We look for the strain along [0001] under uniaxial stress that gives SiC (wurtzite) a band gap of 2.22 eV, within 0.01 eV. Each run is a WC calculation in FLEUR MaX-R8.1. These calculations start from structures that were already relaxed with PBE. Runs were possible at a fixed set of settings only. These were -1, -0.5, 0, +0.5 and +1 %.

At -1 %, the calculation gives 2.25 eV.

The first run sat at one end of the range of settings, and its value was too high. That leaves only settings on one side. The next run uses -0.5 %. It gives 2.22 eV. The target is reached, and the search ends after two runs.